Here is a search problem. For TiTa (P4/nmm), at which biaxial strain in the (100) plane does the volume per atom come to 17.082 Å³ within 0.040 Å³? The runs use SCAN in VASP 6.6.1. Only the settings -3, -1.5, 0, +1.5 and +3 % are open to us, so we work with these.

As a starting point we take 0 %, which gives 17.271 Å³. The value so far is too high. Since stretching a crystal usually gives it more volume, the next setting should be −1.5 %. It gives 17.091 Å³. This meets the target of 17.082 Å³ within the tolerance, which took two runs in all.